**Finding the strain along [100] under uniaxial stress at which WBr2O2 (Pmma) reaches a given minimum direct gap**

Using rev-vdW-DF2 in Quantum ESPRESSO 7.5, we search for the strain along [100] under uniaxial stress at which the minimum direct gap of WBr2O2 (Pmma) lies within 0.010 eV of 0.724 eV. Runs are available only at -1, -0.5, 0, +0.5 and +1 %, and no intermediate settings may be used.

We begin at -1 % and obtain 0.825 eV. With the first setting taken from one end of the range, the value it gives is too high, and so the search can only continue in one direction. Moving on to 0 %, we obtain 0.723 eV. This falls within the tolerance, and with it the search ends after two runs in all.